The question here is which pressure gives Al2GaInSb4 (Pmm2) a lattice parameter b of 8.8394 Å, within 0.0100 Å. I calculated it with PBE in CP2K. Runs are possible at 0, 1, 2, 3 and 4 GPa and at no other settings.

The first run, at 0 GPa, gives 8.9888 Å. The result so far is too high. Since pressure usually shortens the lattice parameters, I moved to 2 GPa, which gives 8.8701 Å. I kept going the same way, to 3 GPa, and got 8.8160 Å. No available setting hits the target. The results for 2 GPa and 3 GPa bracket 8.8394 Å, yet both miss the tolerance. I note 3 GPa as the closest, at 8.8160 Å, and a linear interpolation puts the target at roughly 2.6 GPa.